Using GPAW 26.7.0 at the r2SCAN level, we search for the biaxial strain in the (0001) plane that brings the volume per atom of CaCN2 (R-3m) to 14.33 Å³ within 0.03 Å³. The accessible settings are limited to -0.8, 0, +0.8 and +1.6 %.

We start at 0 % and obtain 14.50 Å³. Physical reasoning sets the next step: stretching a crystal usually gives it more volume. As the value is too high, the search continues at −0.8 % and obtains 14.33 Å³. The search ends at −0.8 % with 14.33 Å³, after two runs.